### Search over biaxial strain in the (010) plane for a target band gap in SiCO4 (P2_1)

The aim is to determine the biaxial strain in the (010) plane for which SiCO4 (P2_1) attains a band gap of 7.172 eV, within a tolerance of 0.010 eV. The calculations are carried out in VASP 6.6.1 with r2SCAN+D4. The crystal structures had been relaxed with r2SCAN before these calculations were performed. Calculations are available only at the following settings: 0, +0.8, +1.6 and +2.4 %.

The first run, at 0 %, gives 7.293 eV. At the extreme setting used first, the value was too high. This leaves only the settings on one side to be tried. The run at +0.8 % gives 7.233 eV. A linear estimate based on the last two results places the target near +1.61 %. The closest setting that can be used is +1.6 %, and it yields 7.169 eV. The deviation from the target is within the tolerance, and the search stops here.